This search aimed to find the pressure that brings the lattice parameter a of SrCaSn2O6 (Fm-3m) to 8.03 Å, within 0.01 Å. All runs used r2SCAN in GPAW 26.7.0. Only the settings 0, 2.5, 5 and 7.5 GPa were available for the runs.

The first run, at 0 GPa, gave 8.06 Å. Because pressure usually shortens the lattice parameters and the last result was too high, the next setting followed directly: 5 GPa. Its run gave 7.99 Å. The last two runs, joined by a straight line, pointed to about 2.1 GPa. The next run was at 2.5 GPa, the nearest available setting, and gave 8.03 Å. With that, the target was met and the search was closed.

The table below lists every run in the order it was carried out.

| pressure (GPa) | a (Å) |
|---|---|
| 0 | 8.06 |
| 5 | 7.99 |
| 2.5 | 8.03 |